Sought is a crystal among 11 crystals of space group Pmmn whose formation energy lies within 0.0400 eV/atom of −0.4841 eV/atom. Calculations use PET-OMat-S in UPET, one candidate after another.

Known mean nearest-neighbour distances of the candidates, from earlier calculations, are listed below.

```
candidate  mean nearest-neighbour distance (Å)
TiTaSiGe                                 2.578
AgPd                                     2.811
Ag2PdSn                                  2.846
HfZnBi                                   2.963
TiNiSi2                                  2.383
Ti2CN                                    2.134
InPtSn                                   2.798
NiGe                                     2.384
TiVSiGe                                  2.528
TiNbSiGe                                 2.588
ScGaN2                                   2.154
```

Earlier results for crystals of space group Pmmn show that those with a larger mean nearest-neighbour distance mostly have a higher formation energy. This guides the choice of the next candidate.

Candidate one, TiNbSiGe, has a formation energy of −0.4069 eV/atom.

The result lies above the target, so TiVSiGe, whose mean nearest-neighbour distance is smaller at 2.528 Å, is tried. It gives −0.3525 eV/atom.

The rule of thumb fails for TiVSiGe, whose result moved away from the target. Since mean nearest-neighbour distance does not settle it alone, the search goes on. To bring the value down, TiNiSi2 is taken next, since its mean nearest-neighbour distance is smaller (2.383 Å). The result is −0.4929 eV/atom.

Here the crystal meets the target of −0.4841 eV/atom, and no further candidates need checking.